Using AM05 in SIESTA 5.4.2, we look for the thickness of a film with (10-10) faces that brings the mean nearest-neighbour distance of AlP (wurtzite) to 2.322 Å, with a tolerance of 0.002 Å. The available settings are limited to 6.7, 10, 13.4 and 16.7 Å.

Our first try is at 13.4 Å, which gives 2.348 Å.

Since the value is too high and one run shows no direction, we add a run at 16.7 Å. It comes out at 2.354 Å.

The last step went the wrong way, so we try 6.7 Å, on the other side. It gives 2.322 Å.

That is within the tolerance, so the search ends here.